# Setting the biaxial strain in the (001) plane to reach a wanted in-plane stress for Ge2N2O (Cmc2_1)

In this exercise we ask at which biaxial strain in the (001) plane the in-plane stress of Ge2N2O (Cmc2_1) reaches -1.48 GPa, within 0.30 GPa. We answer it with PBE calculations in CP2K 2026.2. The available settings are limited to -1.6, -0.8, +0.8 and +1.6 %.

We start at +0.8 %. The result is 1.55 GPa. So far the result is too high. Here it helps that more stretching needs more tensile stress. Following that, we move to -0.8 %, which gives -1.60 GPa. We are within the tolerance now, and the search stops. To hit -1.48 GPa exactly, interpolation between the runs suggests a setting of about -0.739 %.